A hunt through point defects in crystals that contain silicon for a given maximum gap near the Fermi level

The task: find, among 12 point defects in crystals that contain silicon, a crystal whose maximum gap near the Fermi level comes within 0.1 eV of 0.5 eV. VASP 6.6.1 computes one candidate after the other with r2SCAN. The table below shows the change in volume per atom of every candidate, taken from earlier calculations.

```
candidate,crystal structure,defect,change in volume (%)
Si2GeSnO8,Pm,6.25% N,0.94
MgSiN2,Pna2_1,"Sb-doped, cell of 32 atoms",3.66
HfSiO4,I4_1/amd,16.7% Na,2.26
SiGeSn2O8,Cmmm,"In-doped, cell of 48 atoms",2.29
Hf2Si3C5,P3m1,"Y-doped, cell of 40 atoms",1.06
SiGe3O8,Cmmm,"As-doped, cell of 24 atoms",28.83
Si5Ge,Cmc2_1,"P-doped, cell of 36 atoms",-0.37
Si5Ge6Sn,Pm,"B-doped, cell of 24 atoms",-3.42
Si5Ge2,Imm2,"As-doped, cell of 28 atoms",-0.29
Si3Sn,R3m,"Al-doped, cell of 28 atoms",-1.49
TiSiC2,P3m1,"Al-doped, cell of 36 atoms",0.67
SiGe5C6,P31m,"B-doped, cell of 36 atoms",0.99
```

Among point defects in crystals that contain silicon, a larger change in volume per atom mostly goes with a larger maximum gap near the Fermi level, according to earlier results. The search uses this to pick its next candidate.

For B-doped Si5Ge6Sn, the first candidate, the calculation returns 0.3 eV. That is too low, so we pick a crystal with a larger change in volume per atom: Al-doped Si3Sn, with -1.49 %. It gives 0.2 eV. Al-doped Si3Sn goes the wrong way, which shows that the change in volume per atom alone does not decide the outcome. We carry on. Since the value lies below the target, we choose Al-doped TiSiC2 for its larger change in volume per atom, 0.67 %. Its result is 1.2 eV. On a straight line, the target sits at a change in volume per atom around -0.84 %. We pick P-doped Si5Ge, whose change in volume per atom of -0.37 % comes closest, and obtain 0.4 eV. That matches the target of 0.5 eV, and the search ends after four runs.